## Which biaxial strain in the (0001) plane brings the band gap of Al3Ga2InN6 (P3m1) to its target value

Using PBEsol in VASP 6.6.1, we searched for the biaxial strain in the (0001) plane that brings the band gap of Al3Ga2InN6 (P3m1) to 1.063 eV, with a tolerance of 0.008 eV. The set of settings we were able to run comprises -2.25, -1.5, -0.75 and 0 % and nothing else.

Our starting point was 0 %, where the calculation gave 1.161 eV. Since the first result was too high and had come from a setting at the edge of the range, every remaining candidate lay on a single side of it. The search moved to -1.5 %, and this run gave 1.061 eV. That is close enough to the target of 1.063 eV, and no further runs were needed. Exactly 1.063 eV would, on interpolating between the runs, be reached at about -1.470 %.